For Ti (P6/mmm), we search for the pressure that gives a maximum zone-centre phonon frequency without LO shift of 223 cm⁻¹, within 1 cm⁻¹, using PBE as implemented in GPAW. We compute this quantity only at 0, 2, 4 and 8 GPa.

Starting at 0 GPa, we obtain a value of 219 cm⁻¹. Because the first run sits at an extreme setting and its value falls short of the target, every remaining candidate lies on one side. The next run uses 4 GPa and yields 227 cm⁻¹. A straight line through the last two runs reaches the target at about 2.0 GPa. The nearest available setting, 2 GPa, gives 223 cm⁻¹. The result meets the tolerance, and no further runs are needed.